Among 10 crystals of space group Pnma, a crystal with a band gap of 3.542 eV, within 0.090 eV, is sought. Each candidate is calculated in turn with HSE06@PBE using GPAW 26.7.0. Structural relaxation preceded these calculations and was carried out with r2SCAN.

For every candidate, the mean atomic mass is known in advance, as listed here.

| candidate | mean atomic mass (u) |
|---|---|
| CaH2 | 14.0 |
| CsSnBr3 | 98.3 |
| CsClO3 | 43.3 |
| BaH2 | 46.4 |
| CsCSN | 47.7 |
| SrH2 | 29.9 |
| RbPbBr3 | 106.5 |
| InBiO3 | 74.4 |
| LuGaO3 | 58.5 |
| LaAsTe | 113.8 |

The choice of candidates follows a trend seen in earlier results for crystals of space group Pnma, where a higher mean atomic mass mostly goes with a smaller band gap.

Candidate 1 is LaAsTe, and the result is 0.441 eV.

With the result too low, the search turns to a lower mean atomic mass. LuGaO3, with 58.5 u, gives 5.549 eV.

A straight line through the last two results puts the target at a mean atomic mass of about 80.2 u. Of the remaining candidates, InBiO3 comes nearest (74.4 u) and gives 3.624 eV.

This crystal therefore meets the criterion, and the search stops after three runs.